Runs with RPBE in VASP search for the biaxial strain in the (010) plane that brings the minimum optical phonon frequency of TiSi (Cmmm) to 161 cm⁻¹, within 3 cm⁻¹. The available settings are 0, +1.5, +3 and +4.5 %, and nothing in between can be run.

Starting at 0 % yields 127 cm⁻¹. Run one took an extreme setting and fell short. Settings on one side are all that is left. Trying +1.5 % gives 140 cm⁻¹. Drawing a straight line through the last two results puts the target at about +3.9 %. The run at +4.5 %, the nearest setting, gives 184 cm⁻¹. From the last two runs, a linear estimate gives roughly +2.9 %. +3 % is the nearest setting on offer, and it yields 162 cm⁻¹. Here the search ends, since the result is within the tolerance.